Share of Br replaced by I as a means of setting the longitudinal speed of sound of LiBr (rock salt)

For LiBr (rock salt), the share of Br replaced by I is sought that yields a longitudinal speed of sound of 3.35 km/s, with a tolerance of 0.04 km/s. Answers are obtained from MACE-MPA-0 calculations carried out with MACE. In the present work, only the settings 0, 25, 50, 75 and 100 % were accessible to calculation.

We begin at 75 %, which gives 3.12 km/s. This value is too low, and since a single run does not indicate the direction of change, a second run is made at 100 %. It gives 2.98 km/s. The straight line through the preceding two runs meets the target at roughly 34 %. At the nearest available setting, 25 %, the result is 3.36 km/s. The result agrees with the target of 3.35 km/s within the tolerance, which concludes the search.

A summary of all runs, arranged in the order in which they were made, is provided below.

| share replaced (%) | longitudinal speed of sound (km/s) |
|---|---|
| 75 | 3.12 |
| 100 | 2.98 |
| 25 | 3.36 |